Here we want to know what strain along [001] under uniaxial stress brings the minimum direct gap of YTlBr4 (Cmmm) to 4.00 eV, within a tolerance of 0.01 eV. Each step is a calculation with HSE06@PBE using GPAW 26.7.0. As a preparation step, all crystal structures were relaxed with PBEsol. Keep in mind that runs can only be done at the following settings: 0, +0.75, +1.5 and +2.25 %.

To begin, a run at 0 % yields 3.93 eV.

The first run already used a setting at the end of the range, and its value came out too low. That leaves only the settings on one side of it, so the next run uses +1.5 %. It gives 4.01 eV.

That is within the tolerance of the target, so the search is finished.

To hit 4.00 eV exactly, interpolation between the runs points to a setting of about +1.313 %.